To find the pressure that brings the band gap of HC2 (P2_1/c) to 2.830 eV (within 0.010 eV), I ran a series of non-SCC DFTB+LJ calculations with DFTB+. The crystal structures were relaxed beforehand with HSE06+D3, not with the method used for these values. For this one, runs can be done at 0, 2, 4 and 6 GPa and nowhere in between.

The first run, at 0 GPa, gives 2.963 eV. Too high on the first try, and that try was already at one end of the range. So the remaining candidates all lie on one side, and the next run uses 2 GPa, giving 2.890 eV. The linear estimate through the last two runs is about 3.6 GPa. Running the nearest setting, 4 GPa, gives 2.825 eV. That is within the tolerance, so the search stops here.

All of the runs discussed so far, in the sequence they were performed:

```
pressure (GPa),band gap (eV)
0,2.963
2,2.890
4,2.825
```